The question is which biaxial strain in the (110) plane brings the volume per atom of K2HF (P4/mmm) to 21.1 Å³, within 0.1 Å³. Calculations with PET-MAD-S 1.6 in UPET answer it. The available settings are 0, +1, +2 and +3 %. No others can be run.

Starting at 0 % yields 20.1 Å³.
The value so far is too low. It is known that stretching a crystal usually gives it more volume. This points to +1 %. The run there gave 20.4 Å³.
A straight line through the last two results points to roughly +3.3 %. The next run uses +3 %, the nearest setting. It yields 21.1 Å³.
This is close enough to 21.1 Å³. The search is complete.

All runs appear below in the order in which they were made.

```
strain (%)  volume per atom (Å³)
0                           20.1
1                           20.4
3                           21.1
```